Which of these 9 films that contain silver has a surface energy of 1.637 J/m², within 0.030 J/m²? The surface energy is calculated with EAM in LAMMPS 22 Jul 2025, one candidate at a time.

The mean nearest-neighbour distance of each candidate comes from earlier calculations and is collected in the following table.

```
candidate      crystal structure    film  mean nearest-neighbour distance (Å)
AgAuPt2(010)                C2/m   7.0 Å                                 2.66
Cu6Ag(001)                  C2/m   5.7 Å                                 2.55
Al3Ag(001)                  C2/m  14.9 Å                                 2.80
Ag3Au(001)                  C2/m  14.7 Å                                 2.82
Ag3Au2(0001)                R-3m  11.8 Å                                 2.85
AlCoAg(11-20)               P3m1   4.2 Å                                 2.57
TiAg2Au(110)              P4/mmm   4.8 Å                                 2.79
Ag2Au7(10-10)              P-31m   8.6 Å                                 2.75
CoCuAg2(110)                P4mm   7.7 Å                                 2.55
```

The choice here is guided by earlier results for films that contain silver, where a larger mean nearest-neighbour distance has mostly come with a lower surface energy.

The first crystal calculated is AlCoAg(11-20). Its surface energy is 1.383 J/m².

The value falls short, so the search turns to Cu6Ag(001), whose mean nearest-neighbour distance is smaller at 2.55 Å. Its result is 1.651 J/m².

This is the crystal that was being looked for, so the search ends here.